Tuning ZrPbSeO2 (P4/mmm) to a wanted minimum direct gap by varying the pressure

At what pressure does ZrPbSeO2 (P4/mmm) reach a minimum direct gap of 0.912 eV, to within 0.009 eV? Calculations with PBEsol in Quantum ESPRESSO 7.5 can settle this. Only the following settings are available for the runs: 0, 2.5, 5, 7.5 and 10 GPa.

The first run, at 0 GPa, gives 1.009 eV. Too high on the first try, and that try was already at one end of the range. So the remaining candidates all lie on one side, and the next run uses 2.5 GPa, giving 0.964 eV. Drawing a straight line through the last two points puts the target near 5.4 GPa. The closest setting I can use is 5 GPa, and it gives 0.918 eV. That meets the target within the tolerance, and the search ends here.

All of the runs discussed so far, in the sequence they were performed:

\begin{tabular}{lr}
\hline
pressure (GPa) & minimum direct gap (eV) \\
\hline
0 & 1.009 \\
2.5 & 0.964 \\
5 & 0.918 \\
\hline
\end{tabular}